Target: a volume per atom of 10.34 Å³ for ZrTi2N3 (P-3m1), with a tolerance of 0.01 Å³. We vary the strain along [0001] under uniaxial stress and calculate each case with rev-vdW-DF2 in CP2K. Any run has to use one of -1.5, -0.75, 0, +0.75 and +1.5 %. Settings in between are not available.

We start at 0 % and get 10.40 Å³. So far the result is too high. The physics helps here: stretching a crystal usually gives it more volume. Following that, we run -1.5 % and obtain 10.34 Å³. That is inside the tolerance. No further runs are needed.